**Biaxial strain in the (001) plane as a control parameter for the volume per atom of Pt4Si3Ge (Cmc2_1)**

For Pt4Si3Ge (Cmc2_1), the biaxial strain in the (001) plane required to bring the volume per atom to 15.608 Å³, within 0.020 Å³, was established by a series of r2SCAN calculations with VASP. Only the settings -1, -0.5, 0, +0.5 and +1 % could be sampled in the calculations.

At 0 %, a value of 15.443 Å³ was obtained. The value obtained so far was too low. Since stretching a crystal usually gives it more volume, the search moved to +0.5 %, which gave 15.526 Å³. Linear estimation from the last two runs gives approximately +0.99 %. The calculation was therefore performed at +1 %, the nearest setting available, and gave 15.612 Å³. The deviation from the target of 15.608 Å³ is smaller than the tolerance, and the search was stopped at this point.

The following table collects every run described in this section, in the sequence in which it was carried out.

```
strain (%)  volume per atom (Å³)
0                         15.443
0.5                       15.526
1                         15.612
```